Using VASP with r2SCAN, we search for the strain along [0001] under uniaxial stress at which B2SbAs (R3m) has a density of 5.62 g/cm³, to within 0.01 g/cm³. Runs can be done at -3, -1.5, 0, +1.5 and +3 %, but not at any setting in between or beyond.

Our starting point is 0 %, which gives 5.68 g/cm³. Physics helps here: stretching a crystal usually lowers its density. As the current value is too high, we move to +1.5 %. The result is 5.62 g/cm³. This result is close enough, so no further runs are needed.